Which of 10 crystals that contain indium has a band gap of 3.11 eV, within 0.05 eV? You calculate the band gap for one candidate at a time with PBEsol in the unnamed plane-wave code. We start from known values. The next table gives the volume per atom of each candidate from earlier work.

| candidate | structure | volume per atom (Å³) |
|---|---|---|
| KCaInWO6 | F-43m | 13.03 |
| GaInP2 | Ima2 | 22.68 |
| Cs2NaInH6 | Fm-3m | 16.62 |
| Ga2In2As3P | Cmm2 | 24.63 |
| In2O3 | Ia-3 | 13.12 |
| GaIn2As3 | I-4m2 | 26.28 |
| AlIn7N8 | P3m1 | 14.74 |
| GaIn | zinc blende | 29.35 |
| Rb2InAgCl6 | Fm-3m | 27.39 |
| InS | Pnnm | 23.09 |

Past results for crystals that contain indium guide the search. In these crystals a larger volume per atom mostly means a smaller band gap. The first candidate is GaInP2, and its band gap comes out as 0.76 eV. To raise the value, you take KCaInWO6, with a smaller volume per atom (13.03 Å³), and obtain 3.13 eV. The value is close enough to 3.11 eV, so this crystal is the answer.